For Ge (diamond), the question is which share of Ge replaced by Sn brings the volume per atom to 28.326 Å³, within 0.600 Å³. This is answered by calculations with r2SCAN+rVV10 in VASP 6.6.1. Runs are limited to 0, 37.5, 50, 75 and 100 %, and no intermediate settings are available.

The initial calculation at 0 % yields 22.763 Å³. At the extreme setting used first, the value was too low. Settings on one side are therefore the only ones left, and 50 % was tried next. It gave 28.512 Å³. With this, the target of 28.326 Å³ is met within the tolerance, and the search stops here.